My aim is a crystal among 11 crystals of space group P-42m with a volume per atom of 18.90 Å³, give or take 0.50 Å³. I run r2SCAN calculations in VASP for one candidate after another.

The following table lists the known mean atomic mass for each candidate.

```
candidate,mean atomic mass (u)
Y2GaInN4,52.30
MgZn2As2P4,47.65
CaBe6CdS8,28.94
Si6SnC,37.40
Si2Ge5Sn,67.25
ZrHf2SiO8,50.36
AlGa2InP4,50.64
In2CdSe4,93.99
CaCdSn6S8,70.08
AlGaIn2P4,56.28
CaZn6CdS8,50.08
```

Earlier results for crystals of space group P-42m indicate that the volume per atom tends to be larger when the mean atomic mass is higher, so I chose candidates with this in mind.

First I calculated CaCdSn6S8, and the volume per atom is 32.49 Å³. Since the result is too high, I moved to CaBe6CdS8, whose mean atomic mass is lower at 28.94 u. The result is 17.56 Å³. A straight line through the last two results puts the target at a mean atomic mass of about 32.63 u. Of the remaining candidates, Si6SnC comes nearest (37.40 u), and it gives 18.67 Å³. I therefore ended the search here, since this is the crystal I set out to find.